**The volume per atom of LiHO (P4/nmm) as a function of strain along [100] under uniaxial stress**

At what strain along [100] under uniaxial stress is the volume per atom of LiHO (P4/nmm) equal to 8.390 Å³, within 0.004 Å³? We settle this with PBE+D3 calculations in CP2K. Only the settings -1.5, -0.75, 0, +0.75 and +1.5 % can actually be computed here.

At 0 %, the first result is 8.435 Å³. So far the result is too high. We know that stretching a crystal usually gives it more volume. That points us to −1.5 %, and this run gives 8.391 Å³. That is within the tolerance, so the search ends here after two runs.